# Control of the share of Sb replaced by As to set the estimated Vickers hardness of AlB4Sb5 (Imm2)

At which share of Sb replaced by As does AlB4Sb5 (Imm2) attain an estimated Vickers hardness of 12.34 GPa (tolerance 0.20 GPa)? This is addressed with PET-OMAD-S calculations performed in UPET. Calculations are available only at the following settings: 40, 60, 80 and 100 %.

The search starts at 80 %, giving 10.99 GPa.

Since the value is too low and its dependence on the setting is unknown, a second point at 60 % is calculated: 10.77 GPa.

The result moved further from the target, so the setting is reversed to 100 %, yielding 12.33 GPa.

With this result inside the tolerance, the search concludes after three runs.